Which of 12 crystals that contain bromine has a band gap of 4.901 eV, within 0.200 eV? We calculate the band gap one candidate at a time with RPBE+D3 in GPAW 26.7.0. Before these calculations, all structures had been relaxed with PBE+D3(BJ). Below, each candidate is listed with its mean atomic mass, which we already know.

| candidate | mean atomic mass (u) |
|---|---|
| CuAgBr2 (P-4m2) | 82.8 |
| MgBr2 (CdI2 type) | 61.4 |
| CaZnBr4 (C2/m) | 70.8 |
| Mg2BrCl3 (Cm) | 39.1 |
| Mg2Br3Cl (Cm) | 54.0 |
| CuAuBr2 (P-4m2) | 105.1 |
| BiBrO (P4/nmm) | 101.6 |
| LiCuBr2 (P-4m2) | 57.6 |
| SbBr3 (C2/m) | 90.4 |
| CaZn2CdBr8 (P-1) | 76.9 |
| CuHgBr2 (P-4m2) | 106.0 |
| ZnCdBr4 (C2/m) | 82.9 |

Earlier results give us a hint for crystals that contain bromine. Those whose mean atomic mass is higher mostly have a band gap that is smaller, so we pick candidates with that in mind.

1. The search begins with SbBr3, which gives 2.235 eV.
2. With the result below the target, the next choice is LiCuBr2, which has a lower mean atomic mass of 57.6 u. Its result is 1.971 eV.
3. Against expectation, LiCuBr2 ends up further from the target. The mean atomic mass is only part of the picture, and the search continues. Since the result is below the target, we pick a crystal with a lower mean atomic mass, namely Mg2BrCl3 (39.1 u). It gives 5.126 eV.
4. Too high. We move to Mg2Br3Cl, whose mean atomic mass is higher at 54.0 u, and get 4.785 eV.

This is close enough, so the search ends with this crystal after four runs.